Which of 11 crystals of space group R3m has a minimum direct gap of 0.99 eV, within 0.05 eV? I calculate the minimum direct gap candidate by candidate with revTPSS in VASP. Before these calculations, I had relaxed the crystal structures with PBEsol. For every candidate I already have the mean atomic mass:

```
candidate    mean atomic mass (u)
Zn3Cd2S5                       58
ZnCd3SeS3                      72
Al5As4P                        47
GaAlP2                         40
Zn2Pb3Se2S3                   101
Mg3HgTe3Se                     92
MgZnO2                         30
CsLiTaNbO6                     51
Al4InSb5                       83
Al3B2As5                       48
CaMgSO                         28
```

Earlier results for crystals of space group R3m show that those with a higher mean atomic mass mostly have a smaller minimum direct gap. I use this to guide the choice of the next candidate.

For the first candidate, Al5As4P, the result is 2.30 eV. Too high. The next candidate has a higher mean atomic mass: Mg3HgTe3Se (92 u). The result is 1.02 eV. This is the crystal sought. The search is complete.